## Screening crystals that contain hafnium for a wanted formation energy

Among 9 crystals that contain hafnium, we search for one with a formation energy of -0.5007 eV/atom within 0.0500 eV/atom, calculating each candidate separately with PBEsol in VASP.

The mean nearest-neighbour distance of each candidate is known from earlier calculations and is listed in the table below.

\begin{tabular}{lr}
\hline
candidate & mean nearest-neighbour distance (Å) \\
\hline
ZrHf2B2C (P3m1) & 2.340 \\
Hf2AlN (P6\_3/mmc) & 2.396 \\
ZrHf4N5 (Immm) & 2.237 \\
ZrHfSiGe (Pm) & 2.621 \\
Hf2Pd (I4/mmm) & 2.846 \\
HfSnTe2S2 (Imma) & 2.645 \\
HfTi2WO8 (Pm) & 1.965 \\
Zr2HfSiN2 (Amm2) & 2.237 \\
Zr3Hf3N8 (R-3m) & 2.115 \\
\hline
\end{tabular}

The choice was guided by earlier results for crystals that contain hafnium, among which those with a larger mean nearest-neighbour distance mostly also have a higher formation energy. Starting with Zr3Hf3N8, the calculated formation energy is -1.7370 eV/atom. Too low, so a crystal with a larger mean nearest-neighbour distance is tried: HfSnTe2S2, at 2.645 Å, which gives -0.6290 eV/atom. This is too low, so a crystal with a larger mean nearest-neighbour distance is next: Hf2Pd, whose mean nearest-neighbour distance is 2.846 Å. It gives -0.5298 eV/atom. This is within the tolerance, and the search ended after three runs with this crystal.